Using Quantum ESPRESSO at the PBE level, we looked for a crystal among 8 films with (110) faces whose electron affinity is 4.7 eV, within 0.1 eV, one calculation at a time. The band gap of each candidate is already known from earlier calculations:

| candidate | crystal structure | film | band gap (eV) |
|---|---|---|---|
| Na2ClF(110) | P4/mmm | 8.0 Å | 4.95 |
| LiAgF2(110) | I-42d | 9.2 Å | 1.88 |
| In2SbP(110) | – | 9 Å, P at the surface | 0.45 |
| BAs(110) | zinc blende | 10.2 Å | 0.44 |
| SiGe(110) | zinc blende | 4.0 Å, H-capped | 2.15 |
| Cd5Te3S2(110) | – | 12 Å, S at the surface | 0.79 |
| Y2Si2O7(110) | C2/m | 5.4 Å | 3.70 |
| Cd7Te2S5(110) | – | 15 Å, Te at the surface | 0.68 |

For films with (110) faces, earlier results show that a larger band gap mostly goes with a smaller electron affinity. The choice of candidate follows this.

Starting with Na2ClF(110), we obtain 1.7 eV.

Since the value falls short, we chose Cd7Te2S5(110), with a smaller band gap of 0.68 eV, and obtained 4.3 eV.

Too low. A smaller band gap should help, so BAs(110) (0.44 eV) comes next, giving 4.7 eV.

That identifies the crystal sought, and no further candidates are needed.